A minimum direct gap of 2.7 eV, within 0.2 eV, is the target for a search among 10 crystals that contain silicon. The calculations use PBE in PySCF 2.15.1, one candidate after another. Relaxation of the crystal structures was done first, with PBEsol.

For each candidate, the mean atomic mass is already available:

```
candidate	mean atomic mass (u)
SiGe (Pm)	50.36
Si5Ge3 (P3m1)	44.79
Si3N4 (I-43d)	20.04
Si7Sn (P-4m2)	39.41
SiSn (zinc blende)	73.40
SiO2 (rutile)	20.03
Si5Ge (P-3m1)	35.51
HfSiC2 (P6_3mc)	57.65
Cs2PtSi2 (P-3m1)	103.41
SiGeSn2O8 (Cmmm)	38.84
```

For crystals that contain silicon, earlier results link a higher mean atomic mass to a smaller minimum direct gap in most cases. The choice of the next candidate follows this trend.

The search starts with Si7Sn, which gives 0.4 eV. Since the value lies below the target, SiO2 is chosen next for its lower mean atomic mass of 20.03 u. It yields 5.3 eV. A straight line through the last two results puts the target at a mean atomic mass of about 30.31 u. Of the crystals left, Si5Ge comes nearest (35.51 u) and gives 0.8 eV. By a linear estimate, the target lies at a mean atomic mass of about 28.97 u. The next candidate is Si3N4, nearest at 20.04 u, with a result of 4.3 eV. The search ends without a match. From the results so far and the rule that guided the search, the wanted crystal should have a mean atomic mass between 20.04 u and 35.51 u, yet no untried candidate falls in that range. The closest result was 4.3 eV, for Si3N4.